### Setting the distance to the site's neighbours of MoO3 (sheet) by share of O replaced by P

Target: a distance to the site's neighbours of 2.279 Å for MoO3 (sheet), within 0.030 Å. Setting: share of O replaced by P. Method: PBEsol in GPAW 26.7.0. For this, the options are 0, 4.17, 8.33 and 16.67 %, with nothing outside that list.

At 4.17 %, the first result is 2.216 Å. That is below the target, and a single run does not show which way to move, so a second run is made at 0 %. It gives 1.664 Å. The last step went the wrong way, so the next run is at 8.33 %, on the other side. It gives 2.218 Å. Still not far enough, although the direction was right. At 16.67 %, the result is 2.289 Å. This result is within tolerance, and the search is done.